# Reaching a target uniaxial stress in PbTiO3 (P4mm) by varying the strain along [001] under uniaxial stress

We want the strain along [001] under uniaxial stress at which PbTiO3 (P4mm) has a uniaxial stress of -0.400 GPa. A deviation of up to 0.050 GPa is acceptable. The calculations use PW91 in Quantum ESPRESSO. Runs are available only at -1.6, -0.8, +0.8 and +1.6 %.

The search starts at +1.6 %, which gives 0.485 GPa. So far the value is too high. We know that more stretching needs more tensile stress. The search therefore moves to -0.8 %. The result is -0.215 GPa. Draw a straight line through the last two results. It meets the target near -1.43 %. We run the nearest setting, -1.6 %, and get -0.419 GPa. This falls within the tolerance. No further runs are needed.